## Finding the shear strain between [100] and [010] that gives PbF2 (P2_12_12_1) a chosen band gap

The task is to find the shear strain between [100] and [010] at which PbF2 (P2_12_12_1) has a band gap of 4.049 eV, to within 0.008 eV. The calculations use PBEsol in VASP. Only the following settings are available for runs: 0, +2.25, +4.5 and +6.75 %.

At +2.25 %, the starting point, the result is 4.104 eV.

The first value lies above the target. To learn which way to move, we add a run at +4.5 %, giving 4.067 eV.

We moved in the right direction, but not far enough. The next run, at +6.75 %, gives 4.028 eV.

No setting meets the target of 4.049 eV. Its value lies between the results for the neighbouring settings +4.5 % and +6.75 %, but both miss the tolerance. The nearer one is +4.5 %, which gives 4.067 eV. Interpolating linearly between them, the target would be reached at about +5.5 %.